Calculations with PBEsol in VASP are used to find the pressure at which the lattice parameter c of Ta5CN4 (R-3m) equals 37.8276 Å within 0.0080 Å. The choice is limited to 0, 1.5, 3 and 4.5 GPa, since calculations are possible at these settings and at no others.

First, 1.5 GPa: the run gives 37.9272 Å. It is known that pressure usually shortens the lattice parameters. Because the current value is too high, the next run used 4.5 GPa and obtained 37.8297 Å. That result is within the tolerance, and the search stops after two runs.